My aim was a crystal with a volume per atom of 24.2 Å³, within 0.3 Å³, chosen from 10 crystals that contain zinc. I calculated each candidate's volume per atom in turn with Stillinger-Weber in LAMMPS.

Here is the mean atomic mass of each candidate, known in advance:

```
candidate           mean atomic mass (u)
ZnCdHg2Te4 (Cm)                   136.17
ZnCd7S8 (Cm)                       69.30
Zn4CdTeS4 (Cm)                     62.98
ZnCd6S7 (Cm)                       68.88
Zn6Te3Se2S (P31m)                  80.42
ZnCd4HgSe5S (P1)                   95.21
Zn3CdSeS3 (Amm2)                   60.46
ZnCd2HgSe4 (P3m1)                 100.83
ZnCd4HgTe3Se3 (Cm)                111.28
Zn3HgS4 (P6_3mc)                   65.62
```

Among crystals that contain zinc, earlier results suggest that a higher mean atomic mass mostly goes with a larger volume per atom. That gave me a way to choose. The first candidate is Zn6Te3Se2S, and its volume per atom comes out as 25.2 Å³. Since the value is too high, I chose ZnCd7S8, with a mean atomic mass of 69.30 u, which is lower. The result is 24.2 Å³. This is the crystal I was looking for, and the search ends after two runs.